Search over pressure for a target minimum direct gap in YAl2InN4 (Pmmm)

At which pressure does the minimum direct gap of YAl2InN4 (Pmmm) come to 1.38 eV, within 0.01 eV? The question was answered with PBEsol calculations carried out in Quantum ESPRESSO. Runs are available at 0, 2.5, 5 and 7.5 GPa and at no other settings, which means the setting in question can only be one of these.

A first calculation at 0 GPa yields 1.20 eV. With the first run placed at an extreme setting and its result too low, the remaining choices all lay on one side of it. The search therefore continued with 5 GPa, and the result there was 1.37 eV. The result is within the tolerance of the target, which concludes the search.